# ZrTi3O8 (C222): setting the band gap by biaxial strain in the (100) plane

Target: a band gap of 2.14 eV ± 0.01 eV for ZrTi3O8 (C222), by adjusting the biaxial strain in the (100) plane. Calculations: PBEsol, VASP 6.6.1. Runs are restricted to -2.4, -1.2, 0, +1.2 and +2.4 %, and no other settings can be requested.

A first run at 0 % yields 2.24 eV. That is too high, and one run does not show which way to go, so a second run is made at +2.4 %. It gives 2.29 eV. This step increased the distance to the target, so we try −2.4 % instead and get 2.14 eV. This meets the target of 2.14 eV within tolerance, and the search ends after three runs in total.

For reference, the runs described above are listed here in order of execution.

| strain (%) | band gap (eV) |
|---|---|
| 0 | 2.24 |
| 2.4 | 2.29 |
| −2.4 | 2.14 |